### Looking through crystals that contain indium for a given elastic constant C13

We want a crystal with an elastic constant C13 of 57 GPa, give or take 3 GPa, from a set of 8 crystals that contain indium. Each candidate gets its own MACE-MPA-0 calculation in MACE. We have the volume per atom for all candidates from earlier calculations. They are listed here.

| candidate | structure | volume per atom (Å³) |
|---|---|---|
| LiLaIn6 | P4/mmm | 25.5 |
| ScInB4N6 | P3m1 | 8.6 |
| In4NiCu | I422 | 19.4 |
| In3Ir2 | P-3m1 | 20.0 |
| Ga2InSb3 | R3 | 31.8 |
| Sc2InCo | P4/mmm | 18.9 |
| InAg3O2 | R-3m | 19.6 |
| YInO3 | R3c | 14.1 |

In earlier results for crystals that contain indium, the elastic constant C13 was mostly lower where the volume per atom was larger. This helps decide which candidate to try.

First up is In4NiCu, with an elastic constant C13 of 50 GPa.

Since the result is too low, we turn to YInO3, which has a smaller volume per atom (14.1 Å³). It gives 97 GPa.

The linear estimate is a volume per atom of about 18.6 Å³. Sc2InCo, whose volume per atom is 18.9 Å³, comes nearest and gives 75 GPa.

After three runs, nothing fits. Judging from the results and the search rule, the volume per atom we need should lie between 18.9 Å³ and 19.4 Å³, and no candidate left to try has a value there. Nearest was In4NiCu, with 50 GPa.